### Tuning the density of Co8SiGe3 (P-6m2) by pressure

To find the pressure at which Co8SiGe3 (P-6m2) has a density of 9.327 g/cm³ within 0.010 g/cm³, runs at several settings are calculated with PET-OMAD-S in UPET. Calculations are available only at 0, 2.5, 5 and 7.5 GPa.

The first run, at 0 GPa, gives 9.127 g/cm³. So far the value is too low. It is known that pressure raises the density, and this points to 2.5 GPa as the next setting. The calculation there gives 9.230 g/cm³.

On a straight line through the last two runs, the target falls at roughly 4.9 GPa. The next run is therefore at 5 GPa, which gives 9.329 g/cm³. This meets the target of 9.327 g/cm³ within the tolerance, which ends the search.

The table below lists all of these runs in the order in which they were made.

| pressure (GPa) | density (g/cm³) |
|---|---|
| 0 | 9.127 |
| 2.5 | 9.230 |
| 5 | 9.329 |